This search asks which of 9 films with (001) faces reaches an ionisation energy of 5.899 eV, within 0.080 eV. The ionisation energy is computed for a single candidate at each step, with PBE in GPAW. From earlier calculations we already know the band gap of each candidate:

| candidate | crystal structure | film | band gap (eV) |
|---|---|---|---|
| CsI3(001) | Pnma | 5.2 Å | 2.1 |
| CsKH2(001) | – | 11 Å, Cs at the surface | 1.2 |
| BaZrS3(001) | Pnma | 7.0 Å | 1.7 |
| TlBr(001) | rock salt | 16.9 Å | 2.4 |
| Ag2SO4(001) | Fddd | 6.1 Å | 1.7 |
| GeSn(001) | Pmma | 6.3 Å, H-capped | 0.6 |
| Co2SbAsS2(001) | P2_1 | 11.5 Å | 0.2 |
| NbNO(001) | P2_1/c | 7.7 Å | 1.7 |
| PbS(001) | rock salt | 9.0 Å | 1.0 |

Among films with (001) faces, a larger band gap has mostly gone with a higher ionisation energy in earlier results, which helps us decide what to try.

1. First up is CsI3(001). Its ionisation energy is 6.098 eV.
2. We need to come down, so we try a smaller band gap: BaZrS3(001) at 1.7 eV, which gives 5.932 eV.

This is close enough, so the search ends with this crystal after two runs.